## Searching among crystals of four elements for a given formation energy

The task is to find, among 12 crystals of four elements, a crystal whose formation energy is −1.3426 eV/atom, with a tolerance of 0.0800 eV/atom. Each candidate is calculated in turn using MS2 in VASP.

The following table shows the mean nearest-neighbour distance of the candidates, as found in earlier calculations.

<table>
<tr><th>candidate</th><th>structure</th><th>mean nearest-neighbour distance (Å)</th></tr>
<tr><td>Al3SbAsP</td><td>Cm</td><td>2.4360</td></tr>
<tr><td>CsLuC2O6</td><td>C2/c</td><td>1.5461</td></tr>
<tr><td>In3SbAsP</td><td>Cm</td><td>2.6176</td></tr>
<tr><td>Sc3AlInN5</td><td>Cm</td><td>2.1727</td></tr>
<tr><td>Li2PbBiSb</td><td>P4mm</td><td>2.9093</td></tr>
<tr><td>Mg3CdTe2Se2</td><td>Pmmm</td><td>2.8455</td></tr>
<tr><td>Hf2WSiO8</td><td>P2</td><td>1.8789</td></tr>
<tr><td>Ga3SbAsP</td><td>Cm</td><td>2.4178</td></tr>
<tr><td>K3NaTe2O6</td><td>P-3</td><td>2.1505</td></tr>
<tr><td>Al2B2PN3</td><td>Pmm2</td><td>1.7427</td></tr>
<tr><td>NbWSiGe</td><td>Pmm2</td><td>2.5645</td></tr>
<tr><td>NbPb2BiO6</td><td>Pmm2</td><td>2.0889</td></tr>
</table>

For crystals of four elements, previous results indicate that the formation energy is mostly higher where the mean nearest-neighbour distance is larger. The search makes use of this when choosing the next crystal.

We start with CsLuC2O6. Its formation energy is −2.1826 eV/atom. Since the value falls short of the target, the next candidate should have a larger mean nearest-neighbour distance. This is NbPb2BiO6, at 2.0889 Å, which yields −1.6813 eV/atom. Assuming a straight line through the last two results gives an estimated mean nearest-neighbour distance of 2.4556 Å. Of the candidates still open, Al3SbAsP, with 2.4360 Å, is closest. It gives −0.4923 eV/atom. The last two results, taken on a straight line, point to a mean nearest-neighbour distance of about 2.1878 Å. We therefore take Sc3AlInN5, whose mean nearest-neighbour distance of 2.1727 Å is nearest, and obtain −1.3879 eV/atom. Since this agrees with −1.3426 eV/atom, the crystal sought has been found, after four runs.